### Screening crystals of space group P2 for a target Debye temperature

The search covers 8 crystals of space group P2 and looks for a Debye temperature of 290 K, allowing 8 K. Candidates are calculated singly with SevenNet-0+D3(BJ), using SevenNet. Earlier calculations already provide the volume per atom for every candidate, and these values are collected in the following table.

| candidate | volume per atom (Å³) |
|---|---|
| SiSn3O8 | 10.99 |
| Si3SnO8 | 8.78 |
| YScTaNbO8 | 12.35 |
| TiSiO4 | 15.80 |
| Y2TaNbO8 | 12.40 |
| YScTa2O8 | 12.35 |
| TaNbGa2O8 | 10.80 |
| TiSi3Sn2O12 | 15.07 |

Since, among crystals of space group P2, the Debye temperature has mostly been lower where the volume per atom is larger, the workflow takes this into account when choosing the next candidate.

The first candidate is TaNbGa2O8, whose Debye temperature comes out as 492 K. This is too high, so the next candidate should have a larger volume per atom. The choice is TiSi3Sn2O12, whose volume per atom is 15.07 Å³, and it gives 285 K. Since the result lies within the tolerance around the target of 290 K, this crystal is the one sought, and the search is complete.